# Selection of crystals that contain titanium by density

The question addressed here is which of 12 crystals that contain titanium has a density of 8.3 g/cm³, within 0.2 g/cm³. The density is calculated for one candidate at a time with PBEsol in the unnamed plane-wave code. The table below gives the mean atomic mass, known in advance, for every candidate.

```
candidate    structure  mean atomic mass (u)
TiMo            P2_1/m                 71.91
TiBe3             R-3m                 18.73
HfTi3S8             Cm                 48.21
TiWO4             Imm2                 49.28
ZrHfTi2N4       P4/mmm                 52.68
Ti3Cd2Ni3Si       Amm2                 63.62
BaTi2PbO6       P4/mmm                 53.63
TiNbO4              Cm                 34.13
TiMoCN            P4mm                 42.46
TiAlBi2O6       P4/mmm                 58.88
TiVO4             Cmmm                 27.13
TiNb3N4           Imm2                 47.83
```

Among crystals that contain titanium, previous calculations indicate that a higher mean atomic mass generally accompanies a higher density. The search is directed accordingly. The first candidate is TiNb3N4, and its density comes out at 7.7 g/cm³. Because this value is below the target, the next calculation concerns ZrHfTi2N4, whose mean atomic mass is higher, at 52.68 u. It returns 8.3 g/cm³. This crystal thus satisfies the condition of the search, which ends here.